Which of 13 crystals that contain germanium has a band gap of 6.3 eV, within 0.2 eV? To find out, we run HSE06@PBE calculations in GPAW 26.7.0, one candidate per run. Just so it's clear where the structures come from, they had been relaxed with PBEsol beforehand, not with the method used for these values.

What we have to start with is the mean atomic mass of each one:

```
candidate	mean atomic mass (u)
Ag2GePbS4 (I-4)	78.0
SiGeSn2O8 (I-4)	38.8
Hf4SiGeSn2O16 (P-4m2)	54.5
HfGe3O8 (P2/m)	43.7
SiGe2SnO8 (Cmmm)	35.0
GeO2 (I-42d)	34.9
RbKGeF6 (P3m1)	34.6
Hf2GeSnO8 (I-4m2)	56.4
HfGe2SnO8 (I-4m2)	47.5
SiGeO4 (P6_3)	27.5
Cs2GeSnI6 (P4/m)	121.9
NaInGeF6 (F-43m)	36.0
GeSn5C6 (P31m)	61.5
```

Earlier results for crystals that contain germanium show that those with a higher mean atomic mass mostly have a smaller band gap, so we use that to choose. First up is HfGe3O8, at 3.4 eV. This undershoots. The search turns to SiGeO4, whose mean atomic mass is lower at 27.5 u. The result is 6.3 eV. So this is the crystal we were looking for.